Finding the biaxial strain in the (0001) plane that gives TiSiC2 (P6_3mc) the required mean nearest-neighbour distance

We want the biaxial strain in the (0001) plane at which TiSiC2 (P6_3mc) has a mean nearest-neighbour distance of 1.926 Å, to within 0.001 Å. The runs below use PET-OMAD-S in UPET 0.3.1. Keep in mind that the calculations are available at -1.5, 0, +1.5 and +3 % and at no other settings.

Starting at +3 %, we obtain 1.931 Å. At this point the result is too high. It is known that stretching a crystal usually moves its atoms apart. Following that, the next run uses +1.5 %, and the value there is 1.927 Å. That result is close enough to the target, and the search ends.